**Which of the films with (11-20) faces has the ionisation energy we want?**

Which of these 13 films with (11-20) faces has an ionisation energy of 5.033 eV, within 0.090 eV? We calculate the ionisation energy for one candidate at a time, using HSE06 in VASP 6.6.1. The crystal structures themselves come from an earlier relaxation with r2SCAN, a separate method.

Here is the band gap for each candidate, as found in earlier calculations:

| candidate | crystal structure | film | band gap (eV) |
|---|---|---|---|
| In5Sb3As2(11-20) | R3m | 4.5 Å | 1.8 |
| SnPb4Te5(11-20) | R-3m | 4.5 Å | 1.6 |
| ScTlS2(11-20) | P6_3/mmc | 9.3 Å | 2.1 |
| NaYbS2(11-20) | R-3m | 5.8 Å | 2.8 |
| GaIn2Sb2As(11-20) | P3m1 | 6.6 Å | 0.8 |
| CdPb4Te4S(11-20) | R3m | 4.4 Å | 1.9 |
| Ga2BAs3(11-20) | P3m1 | 5.8 Å | 0.7 |
| CaZrNi2Sb2(11-20) | R3m | 8.7 Å | 0.7 |
| ZnIn4P4S(11-20) | R3m | 6.2 Å | 1.3 |
| Zn2TeSe(11-20) | R3m | 4.1 Å | 3.3 |
| MgZn2Se3(11-20) | P3m1 | 8.1 Å | 3.2 |
| ScInO3(11-20) | R3m | 6.8 Å | 3.9 |
| NaBiO3(11-20) | R-3 | 5.6 Å | 2.5 |

We can use a trend seen in earlier results for films with (11-20) faces. Those with a larger band gap mostly have a higher ionisation energy, which tells us where to look.

We begin with MgZn2Se3(11-20), and the result is 6.492 eV. That is too high, so next we try a crystal with a smaller band gap: In5Sb3As2(11-20), whose band gap is 1.8 eV. It gives 5.302 eV. A linear estimate based on the last two results points to a band gap of about 1.5 eV. We pick SnPb4Te5(11-20), whose band gap of 1.6 eV is nearest among the remaining crystals, and get 5.022 eV. This crystal matches the target of 5.033 eV, so we are done after three runs.